**Finding the pressure that gives Co2CuBiO4 (C2/m) a chosen lattice parameter c**

At which pressure does the lattice parameter c of Co2CuBiO4 (C2/m) reach 4.8407 Å, within 0.0090 Å? This section answers the question with PBEsol calculations in VASP 6.6.1. Keep in mind that the settings are fixed in advance. Only 0, 5, 10, 15 and 20 GPa can be used.

At 10 GPa, the first run gives a value of 4.7433 Å. To correct a value that is too low, we use the fact that pressure usually shortens the lattice parameters. This leads to 5 GPa, and the run gives 4.7895 Å. From the last two runs, a linear estimate gives about -0.5 GPa. The run at 0 GPa, the nearest setting available, yields 4.8394 Å. That is close enough to 4.8407 Å, and no further runs are needed.